## Which biaxial strain in the (001) plane gives SnO2 (rutile) the wanted lattice thermal conductivity at 300 K

Search for SnO2 (rutile): at what biaxial strain in the (001) plane is the lattice thermal conductivity at 300 K equal to 24 W/(m K), within 1 W/(m K)? Each run is a PBEsol calculation in VASP 6.6.1. Runs are available only at -4.5, -3, -1.5 and 0 %.

The first run is at 0 %. It gives 38 W/(m K).

Since the first value was too high and came from an end setting, the search can only move one way. It moves to −3 %, which gives 33 W/(m K).

The last step went the right way, but not far enough. The next run is at −4.5 %, further on. It gives 24 W/(m K).

That is close enough to 24 W/(m K). Search done after three runs.